# Finding the pressure that gives NaLi3H8N4 (C2) a prescribed lattice parameter b

The question to be answered is at which pressure the lattice parameter b of NaLi3H8N4 (C2) reaches 10.2600 Å, within 0.0600 Å. It is answered by calculations with PBEsol in the unnamed code. It is assumed that runs are possible at 0, 1.5, 3 and 4.5 GPa and at no other settings.

At 0 GPa, the calculation yields 10.4328 Å.

It is known that pressure usually shortens the lattice parameters. With the current value too high, the setting is therefore moved to 3 GPa, and 9.8256 Å is obtained.

If the last two points are joined by a straight line, the target is met at roughly 0.9 GPa. At 1.5 GPa, the nearest setting that can be used, the result is 10.1471 Å.

Between 0 GPa and 1.5 GPa, which are neighbours among the available settings, the result passes through 10.2600 Å. Neither value is within the tolerance, however. The setting 1.5 GPa comes closest, giving 10.1471 Å. If a straight line is drawn between the two results, the target is met at about 0.9 GPa.